**Selecting a crystal from crystals that contain antimony by its volume per atom**

Which of 9 crystals that contain antimony has a volume per atom of 29.09 Å³, within 0.80 Å³? To answer this, the volume per atom was calculated one candidate at a time using PBE+D3(BJ) in VASP. For each candidate, the mean atomic mass is already known, as shown in the table below.

```
candidate	structure	mean atomic mass (u)
InSbTe2Se	P2_1/m	114.2
B5SbP6	Amm2	30.1
ScBi2SbTe4Se2	Pm	125.3
YSbI6	R3	121.5
BiSb3Te4S2	Cm	114.9
SnPbSbP	R3m	119.7
AlGa2B3Sb6	P3m1	77.5
Sb4Te5Se	P-1	120.4
VSbN2Cl2	R3m	45.3
```

Among crystals that contain antimony, previous results suggest that when the mean atomic mass is higher, the volume per atom is mostly larger too, so this relation was used to select candidates. I started with ScBi2SbTe4Se2, and its volume per atom comes out as 30.23 Å³. This is too high, so the next candidate should have a lower mean atomic mass: Sb4Te5Se, with a mean atomic mass of 120.4 u, which gives 30.78 Å³. The value for Sb4Te5Se moved away from the target instead of toward it, so the mean atomic mass is not the whole story, and further candidates were tried. Since the result is too high, I chose a crystal with a lower mean atomic mass next, namely InSbTe2Se (114.2 u), and it gives 29.19 Å³. Since this result lies within the tolerance, this crystal is the one being looked for, and the search was complete after three runs.